For Cr2GaC (P6_3/mmc), the density should reach 7.20 g/cm³, give or take 0.01 g/cm³. The setting varied is the strain along [1-100] under uniaxial stress, and each run uses PBEsol in GPAW. Runs are available only at the following settings: -3, -1.5, 0, +1.5 and +3 %.

The first calculation is done at 0 % and comes out at 7.14 g/cm³. So far the result is too low. It is known that stretching a crystal usually lowers its density, which points the search toward -1.5 %. That run gives 7.20 g/cm³. This is close enough to 7.20 g/cm³, so no further runs are needed.